The task is to find, among 10 crystals that contain iridium, one with a maximum atomic spin moment of 0.879 μB ± 0.070 μB. The candidates are calculated one after another with LDA in GPAW. All calculations used structures previously relaxed with PBE.

For each candidate, the table lists the density of states near the Fermi level obtained in earlier calculations.

| candidate | structure | DOS within 0.2 eV of the Fermi level (states/eV per atom) |
|---|---|---|
| FePt2Ir | Heusler | 1.260 |
| Co3Ir | Pmm2 | 1.239 |
| IrMoTe2Se2 | P2/m | 0.561 |
| TaCo5IrMo | Amm2 | 0.968 |
| Al4CoRhIr2 | P4/mmm | 0.321 |
| TiAlCoIr | P4mm | 0.910 |
| CuAgPtIr | P3m1 | 1.196 |
| Co3Ir2Ru | P3m1 | 1.103 |
| Co3Ir | Cmmm | 1.460 |
| Co2NiIr | P3m1 | 1.381 |

The choice is guided by a trend seen in earlier results for crystals that contain iridium: where the density of states near the Fermi level is higher, the maximum atomic spin moment is mostly larger. We start with CuAgPtIr, which gives 0.000 μB. The result is below the target. The next candidate should have a higher density of states near the Fermi level, and Co3Ir (Cmmm) (density of states near the Fermi level 1.460 states/eV per atom) gives 1.778 μB. Joining the last two results by a straight line gives a density of states near the Fermi level of about 1.327 states/eV per atom for the target. Among those left, Co2NiIr is closest, at 1.381 states/eV per atom, and it gives 1.728 μB. The result is above the target. The next candidate should have a lower density of states near the Fermi level, and Co3Ir (Pmm2) (density of states near the Fermi level 1.239 states/eV per atom) gives 1.723 μB. In all, four runs were made, with 0.879 μB as the aim. The results and the guiding rule narrow the density of states near the Fermi level of the wanted crystal to the range from 1.196 states/eV per atom to 1.239 states/eV per atom. No candidate still untried lies in this range, so the search closes without a match. The best result was Co3Ir (Pmm2)'s, at 1.723 μB.